### Selection of a crystal from crystals that contain tungsten by its density of states near the Fermi level

Which of 9 crystals that contain tungsten reaches a density of states near the Fermi level of 1.02 states/eV per atom? A deviation of up to 0.03 states/eV per atom is accepted. The candidates are calculated one after the other, using PBE in CP2K.

Known values of the volume per atom from earlier calculations are listed for all candidates.

```
candidate            volume per atom (Å³)
WAs (wurtzite)                     17.490
NbWO4 (I-4m2)                      11.468
Al2W (antifluorite)                18.985
AlW (Imma)                         15.473
Hf4WC5 (R-3m)                      11.855
W7Mo (C2/m)                        15.986
WMo (Ama2)                         16.235
WMo3N4 (P2/m)                      10.156
HfNb3WC5 (R3m)                     11.238
```

Earlier results cover crystals that contain tungsten. Within this group, the density of states near the Fermi level is mostly higher when the volume per atom is larger. This trend guides the next choice. First, Hf4WC5 is tried. Its density of states near the Fermi level is 0.20 states/eV per atom. The value lies below the target. So the next candidate should have a larger volume per atom. WAs is chosen, at 17.490 Å³. Its result is 1.01 states/eV per atom. The tolerance is met. This crystal is the result of the search.